Searching crystals that contain zirconium for a given effective electron mass

Which of the 14 crystals that contain zirconium has an effective electron mass of 0.36 mₑ, give or take 0.05 mₑ? I checked one candidate at a time with PBEsol calculations in the unnamed code.

I have listed the minimum direct gap for every candidate below, as known from earlier calculations.

| candidate | minimum direct gap (eV) |
|---|---|
| Li4ZrCO6 (C2) | 4.3 |
| SrZr2PbS6 (Pmm2) | 0.7 |
| ZrHf3O8 (P-42m) | 4.5 |
| Zr2Hf2GeO10 (R-3m) | 2.4 |
| ZrGeO4 (C2/m) | 3.8 |
| Ba2ZrTiO6 (Pmm2) | 2.7 |
| BaSrZrTiO6 (Pmmm) | 2.4 |
| Zr2AuIrSn2 (R3m) | 1.4 |
| ZrTiO4 (P2/c) | 2.8 |
| ZrGeO4 (Pmn2_1) | 2.0 |
| PbZrO3 (cubic perovskite) | 2.4 |
| Ba3ZrSn2O9 (P4/mmm) | 1.9 |
| ZrTi2Pb3O9 (Cmmm) | 2.1 |
| Ba4Zr3HfO12 (P4/mmm) | 3.4 |

The guide here was a trend from earlier results for crystals that contain zirconium, in which a larger minimum direct gap mostly comes with a larger effective electron mass.

ZrTi2Pb3O9 came first and gave 0.69 mₑ. The value was above the target. Going to a smaller minimum direct gap meant Zr2AuIrSn2, at 1.4 eV, which gave 0.61 mₑ. That is too high, so the next candidate needed a smaller minimum direct gap: SrZr2PbS6, with 0.7 eV. It gave 0.34 mₑ. Since this is within the tolerance, this crystal is the answer, found after three runs.